The objective was a minimum direct gap of 3.17 eV (tolerance 0.02 eV) for ZnO (zinc blende), adjusted through the thickness of a film with (110) faces. Runs were done in GPAW 26.7.0 with HSE06@PBE. The structures were not relaxed in these runs. They had been relaxed earlier with PBEsol. Runs were possible only at 4.8, 6.4, 8.1 and 9.7 Å.

The search started at 8.1 Å, which gave 2.88 eV. The result fell short of the target, and a single run did not show which way to go. A second run at 6.4 Å gave 3.01 eV. The step had not gone far enough. Going on to 4.8 Å gave 3.17 eV. This satisfied the target value, 3.17 eV, within the tolerance. The search was stopped after three runs.